InAlSb2 (R3m): finding the right strain along [0001] under uniaxial stress for a target effective electron mass

Task: tune the strain along [0001] under uniaxial stress until InAlSb2 (R3m) has an effective electron mass of 0.052 mₑ, within 0.002 mₑ. All runs are r2SCAN in VASP 6.6.1. All geometries had been relaxed with PBE before this step. The available settings are limited to -3, -2, -1 and 0 %, and the answer must be sought among these.

We started at -3 % and got 0.140 mₑ. Since the first run already used an extreme setting and its value was too high, the search can only move one way. -1 % is next and gives 0.053 mₑ. Close enough to 0.052 mₑ, so we're done.